## Finding the biaxial strain in the (001) plane that gives Al2CoAg (P4/mmm) a target Fermi velocity

This search asks at which biaxial strain in the (001) plane the Fermi velocity of Al2CoAg (P4/mmm) reaches 6.81 ×10⁵ m/s, within 0.06 ×10⁵ m/s. PBE calculations in GPAW 26.7.0 answer it. The crystal structures come from an earlier relaxation with PBEsol. Runs exist only at the following settings: -3.6, -2.4, -1.2 and 0 %.

At 0 %, the first calculation yields 7.04 ×10⁵ m/s. A value that is too high at the outermost setting leaves only one direction open. The search therefore tries -2.4 % next and obtains 6.35 ×10⁵ m/s. From a linear estimate through the last two points, the target lies near -0.8 %. We take -1.2 %, the nearest setting, and get 6.81 ×10⁵ m/s. This lies within the tolerance, so the search stops.

The table below lists every run described above, in the order we made them.

\begin{tabular}{lr}
\hline
strain (\%) & mean Fermi velocity (×10⁵ m/s) \\
\hline
0 & 7.04 \\
-2.4 & 6.35 \\
-1.2 & 6.81 \\
\hline
\end{tabular}